Searching crystals of four elements for a target effective electron mass

The aim is to find which of 12 crystals of four elements has an effective electron mass of 0.64 mₑ to within 0.03 mₑ. Candidates are taken one at a time and calculated with GLLB-SC in GPAW 26.7.0. We took the structures as relaxed with LDA and did not relax them again. We start from results that are already available. Earlier calculations give the following values of minimum direct gap for the candidates.

```
candidate           minimum direct gap (eV)
HgPbTeSe (P3m1)                         0.7
Be3CdSe3S (R3m)                         4.2
Sc2AlGaO6 (P-6m2)                       6.1
CdPbTeSe (P3m1)                         1.7
Zn5CdHg2Te8 (Pm)                        1.2
BaSrZr2O6 (Fm-3m)                       6.4
Mg3Cd4HgTe8 (Pm)                        1.8
Zn5CdHg2S8 (Pm)                         2.2
Ba3SrTa2O9 (P-3m1)                      6.3
ZnPbTeSe (P3m1)                         1.6
Sc2ZnSiO6 (I4/m)                        4.7
TlBiTeSe (R3m)                          0.5
```

Among crystals of four elements, a larger minimum direct gap mostly goes with a larger effective electron mass, according to earlier results. This guided which candidate to try next.

We start with TlBiTeSe, which gives 0.14 mₑ.

To bring the value up, we take Be3CdSe3S, which has a larger minimum direct gap (4.2 eV). This gives 0.62 mₑ.

This is within the tolerance of the target value, so this crystal is the one we wanted and no further candidates need to be checked.